Search over pressure for a wanted Drude plasma energy of LuH2 (fluorite)

It was to be found at which pressure the Drude plasma energy of LuH2 (fluorite) comes to 5.463 eV, within 0.010 eV. For this, calculations were run with r2SCAN in the unnamed code. Runs can only be carried out at the following settings: 0, 2, 4 and 8 GPa.

The first run, at 0 GPa, gave 5.266 eV.

Since the first run already used an extreme setting and its value came out too low, the search could only continue in one direction. The next run was made at 4 GPa, which gave 5.367 eV.

From a straight line through the last two runs, the target is expected at about 7.8 GPa. The closest available setting is 8 GPa, and it gave 5.456 eV.

The tolerance is met by this value, so the search was concluded.